For Mg3ZnCd4Te8 (I-4m2), which pressure gives a minimum direct gap of 1.294 eV? Within 0.005 eV is close enough. Calculations with PBEsol in GPAW will tell. Runs are only possible at 0, 0.5, 1 and 1.5 GPa.

To begin, we take 0 GPa. This yields 1.187 eV. The first setting was the outermost one available. Its value was too low. So the remaining choices all lie on one side. We try 0.5 GPa next and obtain 1.225 eV. A straight line through the last two runs reaches the target at about 1.41 GPa. The nearest setting available is 1.5 GPa. It gives 1.297 eV. The result falls within the tolerance. No further runs are needed.